# Finding the biaxial strain in the (0001) plane that gives YZr2Ti (P3m1) the volume per atom we want

We want the biaxial strain in the (0001) plane at which the volume per atom of YZr2Ti (P3m1) reaches 23.51 Å³, within 0.03 Å³, and we find it with PBE calculations in the unnamed plane-wave code. The runs are limited to -1.5, -1, -0.5 and 0 %, and nothing in between.

At -1 %, our first calculation gives 23.43 Å³.

Right now we are too low. Here the physics helps: stretching a crystal usually gives it more volume. That points us to 0 %, which gives 23.72 Å³.

A straight line through the last two runs hits the target at about -0.72 %. The nearest setting we can use is -0.5 %, and it gives 23.58 Å³.

Between -1 % and -0.5 % there is no other setting, and the target of 23.51 Å³ lies between their results. Neither is within the tolerance, so we report the closer one, -0.5 %, with 23.58 Å³. Linear interpolation puts the target at about -0.73 %.